Identification of a crystal with a given minimum direct gap among crystals of space group I-4

The search concerned 13 crystals of space group I-4. A minimum direct gap of 1.76 eV, with a tolerance of 0.10 eV, was to be found, and the candidates were calculated one at a time at the mBJ level with VASP 6.6.1. The calculations were based on structures relaxed in advance with r2SCAN.

The mean atomic mass, already known for each candidate, is listed in the following table.

```
candidate   mean atomic mass (u)
AlInAg2Te4                   108
SrCaNbGaO6                    39
NaScW2O8                      47
CdAgAuSiS4                    72
LiCdAgSiS4                    48
NaInW2O8                      53
GaIn4Sb5                     114
LiPbBO4                       41
YAlGa2N4                      39
NaCdAgSiS4                    50
BaZrHfPbO6                    71
Na2BeSnS4                     38
SrCaTaGaO6                    47
```

For crystals of space group I-4, it was found earlier that the minimum direct gap is mostly smaller where the mean atomic mass is higher. This trend is used in selecting candidates.

The search was started with SrCaNbGaO6. Its minimum direct gap was found to be 4.38 eV. The value exceeds the target. Accordingly, CdAgAuSiS4, whose mean atomic mass is higher at 72 u, was calculated next and yielded 1.69 eV. This crystal meets the tolerance and is recorded as the result of the search, which required two runs.